Among 14 films that contain lithium, the task is to find one with an ionisation energy of 6.32 eV, within 0.10 eV. The ionisation energy is calculated with r2SCAN in VASP, one candidate at a time. The crystal structures had been relaxed with PBEsol before these calculations were run.

From earlier calculations, the band gap is already known for each candidate. The values are as follows.

```
candidate       crystal structure                     film  band gap (eV)
LiMgSb(110)          half-Heusler                    6.7 Å           0.53
LiSbTe2(10-10)              P-3m1                   14.8 Å           1.00
Li2S(110)            antifluorite                   16.0 Å           4.00
LiBr(001)                       –  14 Å, Li at the surface           5.84
LiAgCl2(11-20)                R3m                    6.0 Å           3.36
LiNbO2(11-20)            P6_3/mmc                    7.2 Å           0.52
LiAlS2(11-20)                P3m1                   11.3 Å           2.87
LiZnP(110)                      –   8 Å, Li at the surface           1.64
Li3Ag2Br5(001)                  –  14 Å, Ag at the surface           1.67
Li2AgCl3(010)                Immm                   13.1 Å           3.49
LiC(010)                     Immm                   12.0 Å           3.09
LiAlO2(001)              P4_12_12                    9.4 Å           4.49
LiAsSe2(110)                 C2/m                   10.8 Å           0.68
LiBiTeSe(100)              Pmn2_1                    8.9 Å           0.97
```

For films that contain lithium, earlier results indicate that the ionisation energy is mostly higher where the band gap is larger. The choice of candidates follows this trend.

A first calculation for LiBr(001) gives an ionisation energy of 6.90 eV. The result is above the target. We therefore move to a crystal with a smaller band gap, namely LiAlO2(001) (4.49 eV), which gives 6.62 eV. A linear estimate puts the target at a band gap of about 3.04 eV. Of the remaining crystals, LiC(010) comes closest with 3.09 eV, and its calculation gives 6.47 eV. A linear estimate from the last two results places the target near a band gap of 1.69 eV. The closest remaining candidate is Li3Ag2Br5(001) (1.67 eV), which gives 5.03 eV. A straight line through the last two results puts the target at a band gap of about 2.94 eV. Of the candidates left, LiAlS2(11-20) comes nearest, at 2.87 eV, and it gives 6.34 eV. This is the crystal the search was looking for.